The search concerned Ca (fcc): at which shear strain ε_xy would its energy above the undeformed crystal be 1.2 meV/atom, within 0.2 meV/atom? It was carried out with PBEsol in the unnamed plane-wave code. Calculations could be performed at +0.29, +0.57, +0.86, +1.14, +1.43, +1.71 and +2 %, and at these settings alone.

The search began at +1.43 %, where the value came out at 1.7 meV/atom. Because the energy rises as the crystal is deformed further, and the value up to this point was too high, +0.57 % was taken as the next setting. It yielded 0.3 meV/atom. Because the target fell between the results obtained at +0.57 % and +1.43 %, the following run was made at +1.14 %. It gave 1.1 meV/atom. Since the value was within the tolerance, the search concluded, having required three runs in all.